The aim here is to find the pressure for which WMoSe2S2 (R3m) has a minimum direct gap of 1.675 eV, within 0.005 eV, using r2SCAN calculations in VASP. All structures used here were relaxed beforehand with PBE+D3(BJ). Runs are limited to 0, 1, 2 and 3 GPa, and no intermediate settings are available.

We begin at 0 GPa, which gives 1.583 eV. At the extreme setting used first, the value was too low. Settings on one side are therefore the only ones left, and 2 GPa was tried next. It gave 1.645 eV. A linear estimate from the last two results places the target near 3.0 GPa. We therefore run at 3 GPa, the closest available setting, and obtain 1.673 eV. The target value is thus reached within the tolerance, and the search ends at this point.